## Locating a desired Debye temperature among crystals of 5 elements

Among 11 crystals of 5 elements, one with a Debye temperature of 639 K, within 10 K, was sought by calculating candidates in sequence with MACE 0.3.16 and MACE-MPA-0+D3(BJ). Earlier calculations provide the following values of the volume per atom for the candidates.

```json
[
  {"candidate": "AlGaCu2Te2Se2", "structure": "C2", "volume per atom (Å³)": 24.23},
  {"candidate": "LaTaSiGeO8", "structure": "I-4m2", "volume per atom (Å³)": 12.33},
  {"candidate": "Ba2Sr2Zr3HfO12", "structure": "P-1", "volume per atom (Å³)": 14.54},
  {"candidate": "BaSrZrPdO6", "structure": "F-43m", "volume per atom (Å³)": 13.68},
  {"candidate": "Sc2AlGaIn2N6", "structure": "Pm", "volume per atom (Å³)": 10.89},
  {"candidate": "In3Sb3Te4SeS4", "structure": "Cm", "volume per atom (Å³)": 27.06},
  {"candidate": "KLaHfSnO6", "structure": "P4/mmm", "volume per atom (Å³)": 13.68},
  {"candidate": "Cd2Bi2BrClO4", "structure": "Pm", "volume per atom (Å³)": 19.62},
  {"candidate": "Zn2Cd2GeSnO8", "structure": "Pmm2", "volume per atom (Å³)": 12.55},
  {"candidate": "Hf4As2BrClO4", "structure": "P1", "volume per atom (Å³)": 15.92},
  {"candidate": "Al3In3Sb2As2P2", "structure": "Cm", "volume per atom (Å³)": 26.15}
]
```

In earlier results for crystals of 5 elements, those with a larger volume per atom mostly had a lower Debye temperature. I relied on this when choosing the next candidate.

I began with Zn2Cd2GeSnO8, which gave 397 K. This is too low, so I turned to a crystal with a smaller volume per atom: Sc2AlGaIn2N6, whose volume per atom is 10.89 Å³. It gave 634 K. With this result inside the tolerance, this crystal is the one sought, found after two runs.